A target mean nearest-neighbour distance among crystals of space group Fm-3m that contain fluorine

The target is a mean nearest-neighbour distance of 2.4628 Å with a tolerance of 0.0100 Å, among 9 crystals of space group Fm-3m that contain fluorine. Calculations use r2SCAN in VASP 6.6.1, one candidate at a time.

The candidates and their known mean atomic masses:

| candidate | mean atomic mass (u) |
|---|---|
| CsTlF3 | 78.9 |
| KSbF6 | 34.4 |
| KInAg2F6 | 48.4 |
| RbIn2MoF6 | 52.5 |
| KIn2MoF6 | 47.9 |
| CsIn2MoF6 | 57.2 |
| Cs2CoF6 | 48.7 |
| Rb2NaCoF6 | 36.7 |
| ZrTaF6 | 48.3 |

Among crystals of space group Fm-3m that contain fluorine, a higher mean atomic mass has mostly gone with a larger mean nearest-neighbour distance in earlier results, and the search uses this.

For ZrTaF6, the first candidate, the calculated mean nearest-neighbour distance is 2.0569 Å. To raise the value, the next choice has a higher mean atomic mass: CsTlF3, with 78.9 u, giving 2.4625 Å. This crystal is the one that was looked for, so the search ends after two runs.